We search 9 crystals of space group R-3m for a refractive index of 2.51, within 0.03. The calculations use r2SCAN+D3(BJ)-ATM in the unnamed code. One candidate is done at a time. The crystal structures were relaxed beforehand with a different method, r2SCAN. From earlier calculations, the band gap is known for every candidate. It is listed below.

```json
[
  {"candidate": "InAgS2", "band gap (eV)": 1.4},
  {"candidate": "YCuO2", "band gap (eV)": 2.9},
  {"candidate": "AgGaS2", "band gap (eV)": 1.2},
  {"candidate": "Sr3Ta2O8", "band gap (eV)": 4.9},
  {"candidate": "Ba3Ta2O8", "band gap (eV)": 5.2},
  {"candidate": "Ca3LiMgB3N6", "band gap (eV)": 2.6},
  {"candidate": "LaCuO2", "band gap (eV)": 2.7},
  {"candidate": "Ba3P2O8", "band gap (eV)": 5.9},
  {"candidate": "Ba3As2O8", "band gap (eV)": 5.2}
]
```

Earlier results for crystals of space group R-3m show a trend. Those with a larger band gap mostly have a lower refractive index. This guides the choice.

1. The first candidate is YCuO2. Its refractive index comes out at 2.15.
2. Too low. Next comes a crystal with a smaller band gap, AgGaS2 (1.2 eV). Result: 2.71.
3. Linear estimate from the last two results: a band gap of about 1.8 eV. The nearest remaining candidate is InAgS2 (1.4 eV). Result: 2.50.

The result is within the tolerance. The search ends with this crystal.